ReSnSe4 (P-3m1): finding the pressure that gives the wanted density

Using rev-vdW-DF2 in VASP, I searched for the pressure at which ReSnSe4 (P-3m1) has a density of 7.669 g/cm³, to within 0.020 g/cm³. The available runs cover 0, 0.5, 1, 1.5 and 2 GPa and nothing in between.

Starting at 0 GPa, I obtain 7.399 g/cm³. At this point the value was too low, and it is known that pressure raises the density. Following that, I tried 0.5 GPa, which gave 7.497 g/cm³. By a linear estimate from the last two runs, the target lies near 1.38 GPa. I run the closest available setting, 1.5 GPa, and get 7.668 g/cm³. This lies close enough to the target of 7.669 g/cm³, and I stopped after three runs.